At which pressure does the Grüneisen parameter of Au (fcc) reach 2.94, within 0.02? Calculations with PBEsol in VASP 6.6.1 answer this. The data set covers 0, 3, 6 and 12 GPa and no other settings.

We start at 0 GPa. This gives 3.19.

At the end setting of the first run, the value was too high. So the search can only move one way. 6 GPa comes next, with a result of 2.94. The target is met within the tolerance. The search ends after two runs.